### Searching films that contain indium for a target band gap

Which of these 13 films that contain indium has a band gap of 0.52 eV, within 0.06 eV? We find out by running LDA in the unnamed code on one candidate at a time.

From earlier calculations we already have the mean nearest-neighbour distance of each candidate, and we put them in a table.

| candidate | crystal structure | film | mean nearest-neighbour distance (Å) |
|---|---|---|---|
| Y2ScInN4(11-20) | R-3m | 8.3 Å | 2.199 |
| In2S3(11-20) | R-3 | 9.7 Å | 2.455 |
| In3AsP2(11-20) | P3m1 | 6.2 Å | 2.525 |
| Mg2Al3In(11-20) | – | 9 Å, In at the surface | 2.832 |
| InGaZnO4(11-20) | R3m | 4.9 Å | 1.912 |
| ScInCdO4(11-20) | R3m | 5.1 Å | 2.019 |
| AlInP2(11-20) | R3m | 6.0 Å | 2.391 |
| In4Se3(100) | Pnnm | 12.1 Å | 2.729 |
| Ga2In3As2P3(010) | Imm2 | 8.1 Å | 2.431 |
| ScInO3(11-20) | R-3 | 10.7 Å | 2.027 |
| Al3In2(111) | – | 12 Å, In at the surface | 2.835 |
| GaInSbAs(11-20) | R3m | 4.3 Å | 2.495 |
| InMo3Se3(0001) | P6_3/m | 4.5 Å | 2.548 |

Among films that contain indium, a larger mean nearest-neighbour distance mostly goes with a smaller band gap, judging by earlier results. That guides our choice here. We try InGaZnO4(11-20) first and find 1.12 eV. Too high. We move to a larger mean nearest-neighbour distance and take Y2ScInN4(11-20), whose mean nearest-neighbour distance is 2.199 Å. It gives 0.61 eV. Since we're above the target, we try AlInP2(11-20), with its larger mean nearest-neighbour distance of 2.391 Å. It gives 0.53 eV. That is the one we want, so we stop the search after three runs.